**Which of the crystals that contain europium has the bulk modulus we need**

This search covers 10 crystals that contain europium and looks for a bulk modulus of 31.4 GPa within 4.0 GPa, using SevenNet-l3i5 as implemented in SevenNet for one candidate after another.

Earlier calculations give the mean nearest-neighbour distance for each candidate, as listed below.

| candidate | structure | mean nearest-neighbour distance (Å) |
|---|---|---|
| SrEuTi2O6 | Fm-3m | 2.13 |
| EuAl9NiPd | P-6m2 | 2.56 |
| EuAgO2 | R-3m | 2.14 |
| EuAl9PdRh | P-6m2 | 2.62 |
| EuPd2AsP | P4mm | 2.57 |
| EuGaO3 | C2/m | 2.00 |
| Eu2TeS | P4/mmm | 3.13 |
| NaEuCd2 | P4/mmm | 3.38 |
| NaEuTl2 | P4/mmm | 3.36 |
| Eu2Sc2As2C | P-6m2 | 2.62 |

Earlier results for crystals that contain europium show that those with a larger mean nearest-neighbour distance mostly have a lower bulk modulus. We use this to guide the choice among the candidates.

First up is Eu2Sc2As2C, with a result of 66.3 GPa. To bring the value down we choose a larger mean nearest-neighbour distance: Eu2TeS has 3.13 Å and gives 36.7 GPa. Drawing a straight line through the last two points, we expect the target near a mean nearest-neighbour distance of 3.22 Å. So we take NaEuTl2 (3.36 Å) and get 23.3 GPa. Closing this search with no result. The mean nearest-neighbour distance we need lies between 3.13 Å and 3.36 Å, judging from the results and from the rule we used to choose candidates. There is no candidate left untried in that range. Our best result was 36.7 GPa, obtained for Eu2TeS.